# Search for a target minimum direct gap among crystals that contain magnesium

Which of 12 crystals that contain magnesium has a minimum direct gap of 3.74 eV, within 0.20 eV? The minimum direct gap is calculated with PBE0@PBE in GPAW 26.7.0, one candidate at a time. All calculations start from structures relaxed with PBEsol.

The known mean atomic mass of the candidates is as follows.

| candidate | structure | mean atomic mass (u) |
|---|---|---|
| Mg3ZnO4 | Pm-3m | 25.3 |
| MgZrAl2O6 | P4/mmm | 26.5 |
| Mg6TeSe2S3 | Cm | 44.0 |
| CaMgAl4O8 | F-43m | 21.5 |
| MgZnGe2O4 | P3m1 | 37.4 |
| RbNaMg2F6 | P4/mmm | 27.1 |
| Mg3SeS2 | I-4m2 | 36.0 |
| Mg6SeS5 | P3m1 | 32.1 |
| MgZrN2 | R-3m | 35.9 |
| Mg2ZnHgS4 | Cm | 55.4 |
| LiMgSb | half-Heusler | 51.0 |
| SrMg2As2 | P-3m1 | 57.2 |

The choice is guided by earlier results for crystals that contain magnesium, in which a higher mean atomic mass mostly coincides with a smaller minimum direct gap. A first calculation for Mg6SeS5 gives 4.46 eV. The result exceeds the target. The next candidate therefore has a higher mean atomic mass: Mg3SeS2 (36.0 u), which gives 4.68 eV. Contrary to the rule of thumb, Mg3SeS2 lies further from the target. The mean atomic mass alone does not decide the result, and the search goes on. Being above the target, this calls for a higher mean atomic mass. Mg6TeSe2S3, at 44.0 u, gives 3.63 eV. With a result inside the tolerance, this is the crystal sought, found after three runs.